Cu2O (Pn-3m): adjusting thickness of a film with (111) faces to reach a chosen minimum direct gap

This search fixes the thickness of a film with (111) faces for which Cu2O (Pn-3m) reaches a minimum direct gap of 0.52 eV, give or take 0.02 eV. Calculations: PBE, Quantum ESPRESSO 7.5. We can run the calculations only at 5, 7.5, 10 and 12.4 Å.

Starting point 5 Å. Result: 0.81 eV.

The value from the first run, at an end of the range, is too high. The search therefore continues on the remaining side with 10 Å, and the result is 0.52 eV. The result falls within the tolerance, and the search ends.